Which pressure gives H4C5 (P2_1/c) a lattice parameter b of 5.80 Å, within 0.01 Å? Runs with r2SCAN+D3(BJ) in the unnamed plane-wave code settle it. Runs are possible only at the following settings: 0, 0.5, 1 and 1.5 GPa.

First run: 0 GPa, result 5.87 Å.

The current value is too high. It is known that pressure usually shortens the lattice parameters. This points to 0.5 GPa, and the run there gives 5.80 Å. This meets the target of 5.80 Å within the tolerance, and the search ends after two runs.